## Finding a target Young's modulus among crystals of space group Pm that contain sulfur

The question here is which of 16 crystals of space group Pm that contain sulfur reaches a Young's modulus of 117 GPa, within 4 GPa. Candidates are calculated one after the other with MACE-MPA-0, using MACE 0.3.16.

Earlier calculations give the mean nearest-neighbour distance for every candidate, as shown in the following table.

| candidate | mean nearest-neighbour distance (Å) |
|---|---|
| MgHg5Se3S3 | 2.5932 |
| Al4Te2SeS | 2.4849 |
| Na10In2Se7S | 2.7510 |
| MgCd5Se3S3 | 2.5743 |
| Cs2Y2S3O | 2.7420 |
| Nb3V3S8 | 2.4033 |
| Ca4ZrHf3S12 | 2.5777 |
| ReMo3Sb2S4 | 2.4642 |
| Y2Tl2S3O | 2.6362 |
| Mg8TeSeS6 | 2.5016 |
| ZnSnS2 | 2.4269 |
| Mg3Cd2Hg5TeSeS8 | 2.5564 |
| SnPbTeS | 2.8710 |
| In4Te2SeS | 2.7248 |
| ZrHfTi2S8 | 2.5092 |
| MgZn5Se3S3 | 2.4108 |

Within crystals of space group Pm that contain sulfur, previous results show an opposite trend between the two properties: as the mean nearest-neighbour distance increases, the Young's modulus mostly decreases. The next candidate is chosen with this in mind.

For the first candidate, Mg8TeSeS6, the calculation gives 44 GPa. Too low, so the next choice is Nb3V3S8, whose mean nearest-neighbour distance is smaller (2.4033 Å). The result is 117 GPa. This is the crystal that was looked for, found after two runs.